Using PBE+D3(BJ) in GPAW 26.7.0, I calculate the density of 13 crystals of space group P3m1 one at a time until one gives 5.56 g/cm³ within 0.20 g/cm³.

I already have the mean atomic mass for every candidate, as listed here.

```
candidate,mean atomic mass (u)
IrAsI,131.35
LiInS2,46.47
Hf2SeS3,88.69
Ga8Se7S,71.42
Re2TeSe3,122.82
Hf2VSe3S3,82.33
HfReSeS3,89.98
ReW3Se7S,110.22
Bi8PSe3,161.64
Hf3TiSe5S3,89.53
Hf4Se3S5,92.60
GaInBi2,150.63
PtTeSe,133.88
```

My choice was guided by earlier results for crystals of space group P3m1. In these, a higher mean atomic mass mostly comes with a higher density.

My first calculation is for HfReSeS3 and gives 7.50 g/cm³. Too high, so next comes LiInS2 with a lower mean atomic mass of 46.47 u, giving 3.47 g/cm³. The last two results, joined by a straight line, suggest a mean atomic mass of about 69.03 u. I take Ga8Se7S (71.42 u) as the nearest candidate left and get 4.90 g/cm³. A linear estimate from the last two results points to a mean atomic mass near 82.94 u. The closest remaining candidate is Hf2VSe3S3, at 82.33 u, which gives 6.40 g/cm³. I am ending the search without a match. From the results so far and the rule that guided the search, the crystal I want should have a mean atomic mass between 71.42 u and 82.33 u, but none of the untried candidates falls in that range. The closest result was that of Ga8Se7S, at 4.90 g/cm³.